Solution: choosing one of the crystals of space group Cmmm that contain boron by its formation energy

I search 10 crystals of space group Cmmm that contain boron for a formation energy of -0.525 eV/atom, allowing 0.008 eV/atom. One candidate at a time, I compute the formation energy with PBEsol in Quantum ESPRESSO. I use the known mean atomic mass of the candidates, given in the following table.

| candidate | mean atomic mass (u) |
|---|---|
| Hf3TiB4 | 78 |
| Mn2InB2 | 49 |
| VBO4 | 21 |
| RuWMoB2 | 80 |
| Cr2AlB2 | 31 |
| MnWMoB2 | 71 |
| Mn2AlB2 | 32 |
| CoWMoB2 | 72 |
| Mn4AlGaB4 | 36 |
| FeWMoB2 | 71 |

I choose using a trend from earlier results for crystals of space group Cmmm that contain boron: where the mean atomic mass is higher, the formation energy is mostly higher as well.

For Mn2InB2, my first candidate, I obtain -0.236 eV/atom. Too high. I move to a lower mean atomic mass and choose Mn4AlGaB4 (36 u), which gives -0.452 eV/atom. A linear estimate from the last two results gives a mean atomic mass of about 32 u. The closest remaining candidate is Mn2AlB2 (32 u), which yields -0.530 eV/atom. This crystal meets the requirement, and the search ends.